## On the pressure required for a chosen mean nearest-neighbour distance in BaZrAl2O6 (P2_1/c)

At which pressure does the mean nearest-neighbour distance of BaZrAl2O6 (P2_1/c) come to 1.863 Å, within 0.001 Å? This question is addressed by PBEsol calculations performed with VASP. Runs are available exclusively at 0, 2.5, 5 and 10 GPa, and no intermediate settings were examined.

The search begins at 0 GPa, where the value is 1.870 Å. The result to date is too high. It is established that pressure usually brings the atoms closer together, so the search continues with 5 GPa, for which a value of 1.856 Å is obtained.

A linear estimate from the two latest runs gives approximately 2.5 GPa. Running at the nearest available setting, 2.5 GPa, yields 1.863 Å. As this matches 1.863 Å within the tolerance, the procedure is complete after three runs.